**On the biaxial strain in the (010) plane at which HfTi2N3 (C2/m) attains a set density**

Target: a density of 8.90 g/cm³ for HfTi2N3 (C2/m), within 0.01 g/cm³, reached by adjusting the biaxial strain in the (010) plane. Each run is an LDA calculation in SIESTA. Only the settings -1, -0.5, 0, +0.5 and +1 % can be used for runs.

A first run at 0 % gives 8.83 g/cm³. So far the result is too low. It is known that stretching a crystal usually lowers its density. The next setting was therefore −1 %, which gave 8.97 g/cm³. A straight line through the two latest results meets the target at about −0.50 %. The setting −0.5 % is taken as nearest and gives 8.90 g/cm³. This result lies within the tolerance, so no further runs are needed. Total: three runs.